Crystals of space group Cmmm: selection of a candidate by Fermi velocity

This search examines 14 crystals of space group Cmmm for a Fermi velocity of 4.5 ×10⁵ m/s, with a tolerance of 0.2 ×10⁵ m/s. Each candidate is calculated individually with PBEsol, using VASP. Earlier calculations provide the mean nearest-neighbour distance for every candidate, as given in the following table.

```
candidate,mean nearest-neighbour distance (Å)
AuPd3,2.775
Fe2GeO,2.114
TaAg,2.721
MnW,2.551
In3Ag,3.139
MoSi,2.519
VMo,2.599
Fe2PdPt,2.648
FeNi3,2.456
Ti2SnO,2.193
Co2NiPt,2.523
FeCoNi2,2.441
TiVSi2,2.504
NbMn,2.550
```

Earlier results for crystals of space group Cmmm show that those with a larger mean nearest-neighbour distance mostly have a higher Fermi velocity. This guides the choice of candidates.

For Co2NiPt, the first candidate, the Fermi velocity comes out as 3.2 ×10⁵ m/s. The value is below the target. A larger mean nearest-neighbour distance is therefore sought, and VMo (2.599 Å) is calculated next, giving 5.3 ×10⁵ m/s. According to a linear estimate based on the last two results, the target corresponds to a mean nearest-neighbour distance of about 2.570 Å. MnW, at 2.551 Å, is the closest candidate remaining and gives 4.5 ×10⁵ m/s. This crystal therefore meets the target of 4.5 ×10⁵ m/s, and the search concludes after three runs.